Calculations in VASP with PBEsol are used here. They should find the biaxial strain in the (010) plane at which Si2N2O (Cmc2_1) reaches a band gap of 5.12 eV, within 0.03 eV. Only a limited set of settings is available. It consists of -3, -2, -1 and 0 %.

The first run, at 0 %, gives 4.94 eV. Because the first run sat at the end of the range and came out too low, only one side can be searched. -1 % is tried next. It yields 5.11 eV. This is close enough to 5.12 eV. The answer is -1 %, with 5.11 eV, after two runs.